Which biaxial strain in the (001) plane gives Cs2TlBiBr6 (Fm-3m) a mean nearest-neighbour distance of 3.1949 Å, to a tolerance of 0.0010 Å? Runs with PBE in GPAW settle the question. Calculations are available at the following settings only: -0.75, 0, +0.75 and +1.5 %.

The initial run is made at 0 % and gives 3.1856 Å.

The last value was too low, and stretching a crystal usually moves its atoms apart. Accordingly, +1.5 % is tried next and yields 3.1943 Å.

The result meets the target within the tolerance, and the search stops here, after two runs.